For Ga3AlN4 (Pm), the biaxial strain in the (001) plane is sought at which the minimum direct gap equals 2.56 eV, with a tolerance of 0.01 eV. The values are obtained from calculations with PBEsol in ABINIT. The set of permitted settings comprises -3, -2, -1 and 0 % and nothing beyond these.

The first run, at 0 %, gives 2.40 eV. Because the initial run employed an extreme setting and its result fell short of the target, the search can continue in one direction only. The setting −1 % is taken next and yields 2.47 eV. A straight line fitted to the last two values meets the target at approximately −2.3 %. The run at −2 %, the setting closest to this estimate, returns 2.53 eV.

The last step went in the right direction but not far enough. The next run is therefore made at −3 %, further along, and gives 2.57 eV. The value falls within the accepted tolerance, which brings the search to an end after four runs. The exact target of 2.56 eV would, according to interpolation between the runs, be attained at about −2.75 %.